**ZrO2 (rutile): solving for the biaxial strain in the (001) plane that yields a given volume per atom**

At what biaxial strain in the (001) plane does ZrO2 (rutile) reach a volume per atom of 12.64 Å³, to within 0.02 Å³? To find out, we run PBEsol calculations in VASP 6.6.1 at several settings. Only the following settings are available for runs: -1, -0.5, 0, +0.5 and +1 %.

Our first setting is 0 %, which gives 12.73 Å³.

So far the value is too high, and stretching a crystal usually gives it more volume. That points to -0.5 % as the next setting, and it gives 12.65 Å³.

This is within the tolerance of the target, so the search stops here.